**Biaxial strain in the (0001) plane as a means to set the Fermi velocity of NiPd (R-3m)**

This section finds the biaxial strain in the (0001) plane at which NiPd (R-3m) has a Fermi velocity of 2.976 ×10⁵ m/s, within 0.006 ×10⁵ m/s. The runs use LDA in VASP 6.6.1. The calculations cover only the settings -2, -1, 0, +1 and +2 %.

The first setting is 0 %. It gives 2.910 ×10⁵ m/s. The result is too low, but one run cannot show which way to move. A second run at +1 % gives 2.885 ×10⁵ m/s. A straight line through the last two points crosses the target at about -2.6 %. The run at -2 %, the nearest setting, gives 2.977 ×10⁵ m/s. This meets the target of 2.976 ×10⁵ m/s within the tolerance. The search is complete.